## Search for the pressure at which ZrTiPb2O6 (P4/mmm) reaches a set volume per atom

Using the unnamed code with PBEsol, I determine at which pressure the volume per atom of ZrTiPb2O6 (P4/mmm) is 12.750 Å³, to within 0.020 Å³. The set of settings I can compute is fixed to 0, 2.5, 5 and 7.5 GPa, and no other setting can be checked.

I start at 0 GPa. The result is 13.102 Å³. The last run left the value too high. Given that pressure lowers the volume per atom, the next setting should be 5 GPa. With it I get 12.761 Å³. The result lies within the tolerance. I end the search after two runs.